At what biaxial strain in its plane does the film height of CoBr2 (single layer) reach 2.89 Å, to within 0.01 Å? This question is addressed here by calculations with PBEsol in GPAW. The set of settings at which calculations were possible is limited to -1.5, 0, +1.5 and +3 %.

The starting point is 0 %, for which the calculation returns 2.85 Å. Being too low, the first value calls for a second run, since the appropriate direction cannot be inferred from one result. At -1.5 %, the value is 2.89 Å. The search is thus complete after two runs: -1.5 % gives 2.89 Å, which is within the tolerance.